The problem is to find which of 9 crystals that contain oxygen has a band gap of 1.5 eV, within 0.2 eV. The band gap is calculated with PBEsol in VASP 6.6.1, for one candidate at a time. For each candidate, the mean nearest-neighbour distance has already been calculated. The table gives these values.

| candidate | structure | mean nearest-neighbour distance (Å) |
|---|---|---|
| BaSrZrHfO6 | Pmmm | 2.24 |
| La2PtSnO6 | R-3 | 2.15 |
| NaNbO3 | R-3 | 1.99 |
| BaCaRu2O6 | Pm | 2.09 |
| Li2HClO | Pnma | 1.61 |
| La2TiNiO6 | Fm-3m | 2.08 |
| ScAlSb2O6 | C2/m | 1.95 |
| CdHgO2 | R3m | 2.21 |
| LaAlBi2O6 | R3 | 2.07 |

For crystals that contain oxygen, earlier results indicate that the band gap is mostly smaller where the mean nearest-neighbour distance is larger. The choice of candidate is guided accordingly. We begin with BaCaRu2O6, for which the calculation gives 0.0 eV. This is too low, so a crystal with a smaller mean nearest-neighbour distance is taken next: ScAlSb2O6, with a mean nearest-neighbour distance of 1.95 Å. It gives 1.5 eV. This meets the requirement, and the search is complete after two runs.